# Selecting a crystal with a target minimum direct gap from crystals that contain zinc

Calculations with B3LYP in VASP 6.6.1 are used to search 10 crystals that contain zinc for one whose minimum direct gap comes to 3.824 eV, allowing a deviation of 0.070 eV, with one candidate calculated at a time. Before these calculations were carried out, the crystal structures had been relaxed with a different method, PBEsol.

The search can draw on the mean atomic mass, known for every candidate and set out in the table below.

| candidate | structure | mean atomic mass (u) |
|---|---|---|
| ScZnInO4 | R3m | 41.3 |
| ZnCdTe2 | P-4m2 | 108.2 |
| ZnPbSeS | R3m | 95.9 |
| ZnSe | wurtzite | 72.2 |
| Zn4PbSe5 | R3m | 86.4 |
| ZnAlInO4 | R3m | 38.7 |
| ZnPtF6 | R-3 | 46.8 |
| InGaZnO4 | R3m | 44.8 |
| MgZnCd2O4 | Cm | 47.3 |
| V2ZnO6 | C2/m | 29.3 |

The choice of candidates is guided by earlier results for crystals that contain zinc, in which the minimum direct gap is mostly smaller where the mean atomic mass is higher. Starting with ZnSe, the calculation gives a minimum direct gap of 2.806 eV. This falls short of the target, and the search therefore turns to a crystal with a lower mean atomic mass, namely InGaZnO4 (44.8 u). Its result is 3.277 eV. Since this is too low, a crystal with a lower mean atomic mass is taken next: V2ZnO6, with a mean atomic mass of 29.3 u, which gives 3.897 eV. A straight line through the last two results puts the target at a mean atomic mass of about 31.1 u. Among the remaining candidates, ZnAlInO4 comes nearest, with 38.7 u, and it gives 3.967 eV. With ZnAlInO4, the result moves away from the target rather than towards it, indicating that the mean atomic mass is not the whole story. The search continues with the remaining candidates. Because the value exceeds the target, ScZnInO4 is tried next, since its mean atomic mass of 41.3 u is higher. It returns 3.829 eV. This crystal thus meets the target of 3.824 eV, which concludes the search.